For Mg2SeS (R-3m), the biaxial strain in the (11-20) plane is sought at which the density equals 3.72 g/cm³ to within 0.01 g/cm³. The calculations employ PBEsol+D3(BJ) and were run in SIESTA. Only the settings -2.4, -1.2, 0, +1.2 and +2.4 % are open to calculation in the present work.

The initial run was made at 0 % and produced 3.60 g/cm³.

Because stretching a crystal usually lowers its density, a value that is too low indicates which side of the range to pursue. The run at −2.4 % was chosen on that basis and yields 3.72 g/cm³. This lies within the tolerance of the target, and the search is concluded after two runs.